The question for VB2 (P6/mmm) is at which share of V replaced by Mo its volume per atom reaches 7.7 Å³, within 0.1 Å³. We answer it with PET-OMAD-S calculations in UPET. The choice is restricted to the settings we can actually run, which are 0, 33.3, 66.7 and 100 %.

At 33.3 %, the first result is 8.0 Å³.

That is too high, and one run does not show which way to move, so the second run goes at 0 %. It gives 7.7 Å³. Close enough to the target of 7.7 Å³, so we are done after two runs.